Here we search 13 crystals of space group Immm for a mean nearest-neighbour distance of 2.5072 Å, to within 0.0100 Å. Each candidate is calculated in turn with EAM, using LAMMPS 22 Jul 2025. The mean atomic mass of each candidate is already known and is listed below.

| candidate | mean atomic mass (u) |
|---|---|
| NiCu2 | 62 |
| Ni4Pd | 68 |
| Co2Cu3 | 62 |
| Au2Pd3 | 143 |
| Ag2Au3 | 161 |
| Au4Pt | 197 |
| AgAu4 | 179 |
| Co2Ni2Cu | 60 |
| AgAu2 | 167 |
| Ni5Pd2 | 72 |
| Pd3Pt2 | 142 |
| FeCo5NiPt | 76 |
| Cu2Pt | 107 |

Among crystals of space group Immm, a higher mean atomic mass has mostly gone with a larger mean nearest-neighbour distance in earlier results. That is used here to pick candidates. The search opens with Co2Ni2Cu, and the result is 2.4888 Å. Since the value falls short, we turn to Ni4Pd, with a higher mean atomic mass of 68 u. The result is 2.4864 Å. Against the rule of thumb, Ni4Pd took the result further from the target. Clearly mean atomic mass is not the whole story, and we continue. Since the value falls short, we turn to FeCo5NiPt, with a higher mean atomic mass of 76 u. The result is 2.5202 Å. Too high, so the next pick has a lower mean atomic mass. That is Ni5Pd2, at 72 u, and it comes out at 2.5171 Å. That matches 2.5072 Å closely enough, so this crystal is the one.